For CuSe2O5 (C2/c), the biaxial strain in the (010) plane is changed until the in-plane stress is 0.36 GPa, within 0.07 GPa. All runs are done with r2SCAN+D3(BJ) in VASP 6.6.1. Only the values -1.5, -0.75, +0.75 and +1.5 % can be sampled in the calculations.

At +1.5 %, the first run gives 0.64 GPa. The last value was too high. It is known that more stretching needs more tensile stress. This points to +0.75 % as the next setting. The run gave 0.34 GPa. The target is reached at +0.75 %, where the value is 0.34 GPa. This took two runs.